Our aim was to tune the biaxial strain in the (0001) plane until the volume per atom of Al4C3 (R-3m) came within 0.04 Å³ of 11.19 Å³. All runs were done in VASP 6.6.1 with PBEsol. Our choice was restricted to the settings we could actually run, which were -1.5, 0, +1.5 and +3 %.

The first run, at 0 %, gives 11.49 Å³. Our current value is too high. From physics we expect that stretching a crystal usually gives it more volume. Following that, we chose -1.5 %, and it gave 11.19 Å³. That lies within the tolerance of the target, so no more runs are needed.